## Which biaxial strain in the (10-10) plane gives Ge (P6_3/mmc) the wanted strain normal to the plane

Which biaxial strain in the (10-10) plane puts the strain normal to the plane of Ge (P6_3/mmc) at -1.03 %, allowing 0.10 % either way? Runs with Tersoff in LAMMPS 22 Jul 2025 provide the answer. The calculations could be run only at -3, -1.5, +1.5 and +3 %.

At +3 %, the first calculation yields -1.31 %. The result is too low. Basic physics says that a crystal that is stretched in a plane usually gets thinner across it. This makes +1.5 % the sensible next setting. It returns -0.66 %. The two neighbouring settings +1.5 % and +3 % enclose the target of -1.03 %. Yet neither result lands within the tolerance. There is no setting in between to try. The best available is +3 %, at -1.31 %. A linear estimate places the target near +2.4 %.